At what biaxial strain in the (001) plane does BaSrTe2O6 (Pm) reach a band gap of 2.307 eV, within 0.020 eV? Calculations with LDA in VASP can answer that, as follows. Runs can be set up at 0, +1, +2 and +3 %, but not at any setting other than these.

A first run at 0 % comes out at 1.871 eV. At an end of the range, the first value was too low. There is nothing further out to try, so the search steps inward to +2 %, where the value is 2.171 eV. Drawing a straight line through the last two points puts the target near +2.9 %. I used +3 %, the closest available setting, and got 2.301 eV. This result is close enough to 2.307 eV, and the search ends after three runs.